The question here is at which biaxial strain in the (111) plane the band gap of CdSe (zinc blende) reaches 0.419 eV, within 0.007 eV. I answered it with PBEsol calculations in VASP 6.6.1. Results can be computed for 0, +0.8, +1.6 and +2.4 %, but not for any other setting.

At 0 %, the first run gives 0.475 eV.

A value above the target at the end of the range leaves only one direction open. The run with +0.8 % comes next and gives 0.416 eV.

This result is within the tolerance of the target. The search ends here.

Between the runs, an interpolation puts exactly 0.419 eV at about +0.759 %.